Search over pressure for a chosen lattice parameter b of Zn3HgS4 (Pm)

The question is which pressure brings the lattice parameter b of Zn3HgS4 (Pm) to 3.832 Å, within 0.005 Å. Each run uses PET-MAD-S 1.6+D3(BJ) in UPET 0.3.1. Available settings for runs: 0, 1.5, 3, 4.5 and 6 GPa, and none in between.

Starting at 0 GPa gives 3.859 Å. So far the result is too high, and pressure usually shortens the lattice parameters. The search therefore moves to 3 GPa: 3.804 Å. A linear estimate from the last two runs puts the target near 1.5 GPa. The closest setting, 1.5 GPa, yields 3.831 Å. This is within tolerance. Result: 3.831 Å at 1.5 GPa, after three runs.